Runs with SevenNet-l3i5 in SevenNet were used to locate the share of Al replaced by Ga at which the formation energy of MgAl2O4 (spinel) equals -2.12 eV/atom to within 0.04 eV/atom. Calculations can only be done at 0, 25, 50, 75 and 100 %.

The first run is at 0 % and gives -2.98 eV/atom. The first result, taken at the outermost setting, was under the target. The search can only move one way from there, so 25 % followed, giving -2.76 eV/atom.

The straight line through the two most recent points crosses the target at about 98 %. Running at 100 %, the nearest option, gives -2.13 eV/atom. That is within the tolerance, so the search stops here.